Searching among crystals of four elements for a target formation energy

Which of 11 crystals of four elements has a formation energy of −1.59 eV/atom, within 0.05 eV/atom? To find out, the formation energy was calculated for one candidate after another with PBEsol in VASP. The following table lists the known mean atomic mass of each candidate.

| candidate | structure | mean atomic mass (u) |
|---|---|---|
| RbPb2AsBr2 | P-6m2 | 122.4 |
| La2AlGa3Ni2 | Amm2 | 78.9 |
| Cd4SiSnO8 | I-4 | 51.7 |
| HfCrAgS4 | P2/m | 66.7 |
| MgZn3Cd2O6 | Cm | 45.1 |
| In3SbAsN | P3m1 | 92.5 |
| Ta4Nb2C2N | P1 | 105.3 |
| HgPb2SeS2 | P3m1 | 126.3 |
| SiGeSn2O8 | P3m1 | 38.8 |
| Ba3HfSnO7 | I4mm | 68.4 |
| GaIn3Cd2O8 | R-3m | 54.8 |

For crystals of four elements, earlier results suggest that a higher mean atomic mass usually goes with a higher formation energy. This trend helped to decide which candidate to try next.

For the first candidate, La2AlGa3Ni2, the formation energy is −0.60 eV/atom. The value is above the target, so the next candidate has a lower mean atomic mass. This is SiGeSn2O8 (38.8 u), which gives −1.63 eV/atom. Since this is within the tolerance, the search ended here with the crystal that was being looked for, having needed two runs.